## Looking for the right band gap among crystals that contain selenium

Out of 10 crystals that contain selenium, which one comes to a band gap of 0.639 eV, within 0.050 eV? We check the candidates one after another with PBEsol in GPAW. Previous calculations provide a starting point: the mean nearest-neighbour distance of each candidate, shown here.

| candidate | structure | mean nearest-neighbour distance (Å) |
|---|---|---|
| Zn2Cd2TeSe2S | P3 | 2.47 |
| Zn2SnTe2Se | P-3m1 | 2.81 |
| Ta4InTe4Se4 | F-43m | 2.60 |
| Al2Se3 | R-3c | 2.52 |
| Cd2Sn5PbTe6Se2 | Fmmm | 3.01 |
| SrTiSeO2 | Pmm2 | 2.18 |
| Sn2SeS3 | Imm2 | 2.59 |
| GaInTeSe | Fmmm | 2.71 |
| Y2SeO2 | I4/mmm | 2.41 |
| WSe3 | P4/nmm | 2.34 |

Previous results give us a rule of thumb for crystals that contain selenium. When their mean nearest-neighbour distance is larger, their band gap is mostly smaller, and this guides the choice.

1. We start with GaInTeSe, which comes out at 0.000 eV.
2. The result is below the target, so we turn to a crystal with a smaller mean nearest-neighbour distance, namely Al2Se3 (2.52 Å), which gives 1.247 eV.
3. Drawing a straight line through the last two points suggests a mean nearest-neighbour distance of roughly 2.61 Å. The nearest remaining candidate is Ta4InTe4Se4 (2.60 Å), which gives 0.000 eV.
4. On a straight line through the last two results, the target falls at a mean nearest-neighbour distance of about 2.56 Å. So we try Sn2SeS3, the closest one left at 2.59 Å, and get 0.581 eV.

After four runs, the search comes up empty. Going by the results so far and the rule that guided the search, the crystal we want should have a mean nearest-neighbour distance between 2.52 Å and 2.59 Å, yet none of the remaining candidates falls in that window. The closest result was that of Sn2SeS3, at 0.581 eV.